Question: which of 8 crystals of four elements has a Debye temperature of 328 K, within 10 K? The Debye temperature is calculated one candidate at a time with SevenNet-0 in SevenNet. The table lists the mean nearest-neighbour distance of each candidate, taken from earlier calculations.

```
candidate            mean nearest-neighbour distance (Å)
Mg3CdTe2S2 (Cmm2)                                  2.586
Sc3Al2InN6 (P3m1)                                  2.010
TaNbCN (Pmm2)                                      2.257
AlGa2Ag3Se6 (C2)                                   2.508
HfSiSn2O8 (Pmmm)                                   1.970
ZrAlW2C4 (C2/m)                                    2.156
Al2Ga4As3P3 (P-4m2)                                2.413
NaLiSc2F8 (P2/m)                                   2.126
```

Earlier results for crystals of four elements show that those with a larger mean nearest-neighbour distance mostly have a lower Debye temperature. This guides the choice of the next candidate.

The search starts at AlGa2Ag3Se6, which gives a Debye temperature of 182 K. To bring the value up, ZrAlW2C4 is chosen for its smaller mean nearest-neighbour distance (2.156 Å). Result: 286 K. A linear estimate puts the target at a mean nearest-neighbour distance of about 2.014 Å. Sc3Al2InN6 comes nearest with 2.010 Å and yields 516 K. A straight line through the last two results puts the target at a mean nearest-neighbour distance of about 2.129 Å. Nearest remaining: NaLiSc2F8 (2.126 Å), which gives 329 K. That is within the tolerance around the target of 328 K, so this crystal is the answer. The search took four runs.